We determine the biaxial strain in the (010) plane at which the density of ZrTiO4 (Pc) reaches 5.301 g/cm³ within 0.009 g/cm³, using LDA calculations in VASP 6.6.1. Within this study, simulations are restricted to -3.6, -2.4, -1.2 and 0 %.

At -3.6 %, the initial calculation yields 5.479 g/cm³. Because stretching a crystal usually lowers its density, a result that is too high points to -2.4 % as the next setting. This run gives 5.412 g/cm³. From a straight line through the two latest results, the target lies near -0.4 %. We use 0 %, the closest setting, and obtain 5.300 g/cm³. This lies within the tolerance of the target, so the search ends after three runs.